We search 10 crystals that contain oxygen for a Young's modulus of 49 GPa, within 8 GPa, calculating one candidate after another with PET-OMAD-S in UPET 0.3.1. Earlier calculations provide the volume per atom for every candidate, listed in the following table.

```
candidate	structure	volume per atom (Å³)
ZrO2	P4_2/nmc	11.08
Ca3ZnO4	Pm-3m	12.64
LiIO3	P6_3	12.63
AlBiO3	R3c	11.02
InAsO4	I4_1/a	11.04
WMoO4	Cmmm	10.91
SiO2	P4_32_12	14.85
GaHO2	Pmn2_1	7.85
NaCoO2	R-3m	9.30
RbO	Immm	21.68
```

Among crystals that contain oxygen, a larger volume per atom has mostly gone with a lower Young's modulus in earlier results. That guides which candidate we try.

The first candidate is InAsO4, and its Young's modulus comes out as 136 GPa. Since that is too high, we choose SiO2, with a larger volume per atom of 14.85 Å³, and obtain 54 GPa. That is close enough to 49 GPa. This crystal is the answer, and the search took two runs.